**The minimum direct gap of crystals of space group R-3m: a screening study**

The task is to find, among 11 crystals of space group R-3m, a crystal with a minimum direct gap of 5.6 eV, within 0.2 eV. Candidates are calculated one at a time with r2SCAN in VASP 6.6.1. The geometries used here had been relaxed with PBE.

Known values of mean atomic mass for all candidates are given below.

| candidate | mean atomic mass (u) |
|---|---|
| Sc6AlN7 | 28.20 |
| SnPbTe2 | 145.28 |
| Zr3PtS8 | 60.44 |
| Si5GeN8 | 23.22 |
| Ba3Nb2O8 | 55.83 |
| Li4AgF5 | 23.06 |
| Pb5SeS4 | 124.32 |
| Al4C3 | 20.57 |
| KYF4 | 34.00 |
| YAl4N5 | 26.69 |
| MgSiN2 | 20.10 |

Among crystals of space group R-3m, those with a higher mean atomic mass have mostly had a smaller minimum direct gap in earlier results, and the search uses this as a guide. The first candidate is Zr3PtS8, with a calculated minimum direct gap of 0.9 eV. With the result too low, the search turns to a lower mean atomic mass. MgSiN2, with 20.10 u, gives 5.7 eV. This matches the target within the tolerance, so this crystal is the one sought.